Question: at which strain along [110] under uniaxial stress does the volume per atom of AlPtMo6 (Pm-3) reach 15.16 Å³, within 0.02 Å³? Calculations with PBEsol in VASP answer it. The only available settings are -3, -1.5, 0, +1.5 and +3 %.

First run at 0 %: 15.08 Å³.

Stretching a crystal usually gives it more volume. With the current value too low, the next setting is +3 %, which yields 15.26 Å³.

Drawing a straight line through the last two results puts the target near +1.3 %. The closest available setting is +1.5 %, which gives 15.17 Å³.

This is within tolerance of the target, so the search ends.